### Determination of the biaxial strain in the (100) plane giving a set in-plane stress for Co2PdPtO4 (C2/m)

The biaxial strain in the (100) plane is sought at which the in-plane stress of Co2PdPtO4 (C2/m) comes to 6.1 GPa, within 1.0 GPa. The in-plane stress is calculated with PBEsol in VASP 6.6.1. Restriction: the setting is limited to -3, -1.5, +1.5 and +3 %.

First run, at +3 %: 10.9 GPa. The value is too high. Given that more stretching needs more tensile stress, the appropriate next setting is −1.5 %. The run with −1.5 % gives −6.7 GPa.

By a straight line through the last two points, the target lies at about +1.8 %. Next run at +1.5 %, the nearest possible setting, gives 5.9 GPa. This is close enough to the target, and the search ends here after three runs.